Finding the biaxial strain in its plane that gives Ge2BiSb3Te8 (single layer) a chosen band gap

We want to know at which biaxial strain in its plane the band gap of Ge2BiSb3Te8 (single layer) comes to 0.49 eV, allowing a deviation of 0.01 eV. Calculations with r2SCAN in GPAW give the answer. You may choose only among 0, +0.75, +1.5 and +2.25 %, since no other settings can be run.

At 0 %, the first run gives a value of 0.53 eV. The first run used a setting at one end of the range, and its value came out too high. Only settings on one side remain, so the next run uses +0.75 %. It gives 0.46 eV. Here the search stops without success. The results for the neighbouring settings 0 % and +0.75 % fall on opposite sides of 0.49 eV, and both miss the tolerance. The closer one is +0.75 %, at 0.46 eV. A straight-line estimate between them gives about +0.43 %.